**Searching crystals of space group R-3 for a wanted density**

Goal: find a crystal among 10 crystals of space group R-3 with a density of 3.8 g/cm³ ± 0.1 g/cm³. Each candidate gets its own PET-OMat-S+D3(BJ) run in UPET.

For reference, the mean atomic mass of each candidate, known beforehand:

```
candidate  mean atomic mass (u)
Li8ZrO6                    16.2
MgPSe3                     58.4
Al2O3                      20.4
Na2SnH6O6                  17.8
Li8HfO6                    22.0
MgSiO3                     20.1
MgSnO3                     38.2
Na2MoSnO6                  35.7
CdSnO3                     55.8
MgGeO3                     29.0
```

The choice leans on earlier results for crystals of space group R-3, where a higher mean atomic mass has mostly meant a higher density.

1. I started with CdSnO3, which gives a density of 7.0 g/cm³.
2. The result is above the target, so the next candidate should have a lower mean atomic mass. Li8ZrO6 has 16.2 u and comes out at 3.1 g/cm³.
3. A straight line through the last two results puts the target at a mean atomic mass of about 23.3 u. Among the remaining candidates, Li8HfO6 comes nearest, at 22.0 u. It gives 4.3 g/cm³.
4. The last two results, joined by a straight line, point to a mean atomic mass of about 19.6 u. Among the candidates left, MgSiO3 is nearest, with 20.1 u, and gives 3.8 g/cm³.

So MgSiO3 it is, with 3.8 g/cm³, close enough to 3.8 g/cm³. That took four runs.